For 10 crystals that contain lithium, the aim is to find one with a maximum zone-centre phonon frequency without LO shift of 515 cm⁻¹ (tolerance 10 cm⁻¹). The maximum zone-centre phonon frequency without LO shift was obtained one candidate at a time, using PBEsol in the unnamed code.

Values of bulk modulus known from earlier calculations are listed below for each candidate:

```json
[
  {"candidate": "Na2LiCuS2", "structure": "P-6m2", "bulk modulus (GPa)": 42.7},
  {"candidate": "LiAsSe2", "structure": "C2/m", "bulk modulus (GPa)": 30.0},
  {"candidate": "LiPbP", "structure": "P4_2/mmc", "bulk modulus (GPa)": 39.1},
  {"candidate": "Li5HfAs2N", "structure": "P4/mmm", "bulk modulus (GPa)": 68.2},
  {"candidate": "LiCr3O8", "structure": "Pnnm", "bulk modulus (GPa)": 50.4},
  {"candidate": "LiZnGe", "structure": "P6_3mc", "bulk modulus (GPa)": 58.0},
  {"candidate": "LiCuBrCl", "structure": "P3m1", "bulk modulus (GPa)": 37.5},
  {"candidate": "Li2MgSiSe3S", "structure": "Cm", "bulk modulus (GPa)": 39.5},
  {"candidate": "NaLiAl2Se4", "structure": "C222_1", "bulk modulus (GPa)": 26.9},
  {"candidate": "NaLiAl2O4", "structure": "C2/m", "bulk modulus (GPa)": 142.9}
]
```

Previous results on crystals that contain lithium were used as a guide. For these, a higher bulk modulus has mostly been accompanied by a higher maximum zone-centre phonon frequency without LO shift.

For LiCr3O8, taken as the first candidate, 1050 cm⁻¹ is obtained. The value is too high. A candidate with a lower bulk modulus, LiAsSe2 at 30.0 GPa, was calculated next and yields 263 cm⁻¹. The linear estimate based on the last two points gives a bulk modulus of about 36.5 GPa. Among the candidates not yet calculated, LiCuBrCl is closest at 37.5 GPa. It gives 371 cm⁻¹. Taking the last two results as a straight line, the target corresponds to a bulk modulus of roughly 47.5 GPa. Na2LiCuS2 (42.7 GPa) is the nearest remaining candidate, and 510 cm⁻¹ is obtained for it. This is therefore the crystal that was being looked for, with the target of 515 cm⁻¹ met within tolerance.